## Search for the biaxial strain in the (0001) plane at which ZrCuPb (P6_3/mmc) reaches a set mean nearest-neighbour distance

Using GPAW with PBE, I determine at which biaxial strain in the (0001) plane the mean nearest-neighbour distance of ZrCuPb (P6_3/mmc) is 2.8295 Å, to within 0.0040 Å. My calculations are restricted to the settings -1.2, 0, +1.2 and +2.4 %, so I cannot evaluate any value in between.

I start at 0 %. The result is 2.8032 Å. The result so far is too low. Since stretching a crystal usually moves its atoms apart, I move to +2.4 %, which gives 2.8579 Å.

I estimate the target at about +1.2 % with a straight line through the previous two runs. Running at +1.2 %, the nearest setting, I obtain 2.8304 Å. This is close enough to 2.8295 Å, so no further run is needed.